Sr3HfTi2O9 (P4/mmm): strain normal to the plane controlled by biaxial strain in the (110) plane

The aim was to find the biaxial strain in the (110) plane for which the strain normal to the plane of Sr3HfTi2O9 (P4/mmm) equals 1.138 % within 0.100 %. All runs used PBEsol in VASP. Calculations are available only at the following settings: -1.6, -0.8, +0.8 and +1.6 %.

At +1.6 %, the calculation gives -1.043 %. Because a crystal that is stretched in a plane usually gets thinner across it, a value that is too low indicates on which side the target lies. The next run was therefore made at -0.8 % and yielded 0.536 %. The straight line through the last two points meets the target at roughly -1.72 %. We therefore ran -1.6 %, the nearest available setting, and obtained 1.083 %. This agrees with the target of 1.138 % within the tolerance, and the search ends after three runs.